**Identification of a crystal with a target ionisation energy among films with (110) faces**

The question to be answered is which of 9 films with (110) faces has an ionisation energy of 6.0 eV, within 0.1 eV. The ionisation energy is calculated for one candidate at a time with PBE+D3(BJ) in CP2K. The geometries were taken from an earlier relaxation carried out with PBE.

The table below lists the band gap of the candidates, taken from earlier calculations.

```
candidate,crystal structure,film,band gap (eV)
GaAs(110),zinc blende,16.3 Å,0.69
CsKSnCl6(110),F-43m,11.1 Å,2.57
Li5Zn7In2P7(110),–,"14 Å, In at the surface",0.85
SrCa2F6(110),Immm,6.5 Å,6.46
Na6Cu2HgO6(110),–,"7 Å, Cu at the surface",0.34
Na6Ca2HgO6(110),–,"7 Å, Ca at the surface",0.70
Na6HgPb2O6(110),–,"7 Å, Pb at the surface",1.40
AgGaS2(110),I-42d,8.2 Å,1.61
Al3PN2(110),Cmc2_1,5.0 Å,1.95
```

Earlier results for films with (110) faces show a tendency for a larger band gap to go with a higher ionisation energy, and this tendency guides the search. Na6HgPb2O6(110) is calculated first. The result is 4.3 eV. This is too low, so a crystal with a larger band gap is taken next: CsKSnCl6(110), whose band gap is 2.57 eV. It gives 7.3 eV. From a linear estimate based on the last two results, the target should be met at a band gap near 2.06 eV. The closest candidate left is Al3PN2(110), with 1.95 eV, for which 6.0 eV is obtained. Since the target of 6.0 eV is met within the tolerance, this crystal is taken as the answer.